Among 11 crystals that contain yttrium, a crystal with a band gap of 0.56 eV is sought, with a tolerance of 0.10 eV. Each candidate is calculated in turn, using LDA in FLEUR. The structures were not relaxed at the level used here. They were relaxed beforehand with PBEsol. Each candidate's mean atomic mass is already available. The values are given below.

| candidate | mean atomic mass (u) |
|---|---|
| YSc3GaN5 (Cm) | 36.4 |
| Y6ScGaN8 (C2/m) | 47.5 |
| Y2Al3N5 (R-3m) | 32.9 |
| YAuO2 (P6_3/mmc) | 79.5 |
| Y2AlGaN4 (Imma) | 41.3 |
| Y3AlO6 (R3) | 39.0 |
| YCo3 (R-3m) | 66.4 |
| YPb3 (Cu3Au type) | 177.6 |
| YSn3 (Cu3Au type) | 111.3 |
| LaY3 (Cu3Au type) | 101.4 |
| YAl2Si2 (P-3m1) | 39.8 |

The choice of candidates rests on earlier results for crystals that contain yttrium. In these, the band gap is mostly smaller where the mean atomic mass is higher.

The first candidate is Y6ScGaN8. Its band gap comes out as 0.24 eV.

Since the result is too low, YSc3GaN5 is chosen next for its lower mean atomic mass of 36.4 u. It yields 0.50 eV.

With this result, the target of 0.56 eV is met within the tolerance. The crystal sought has thus been found.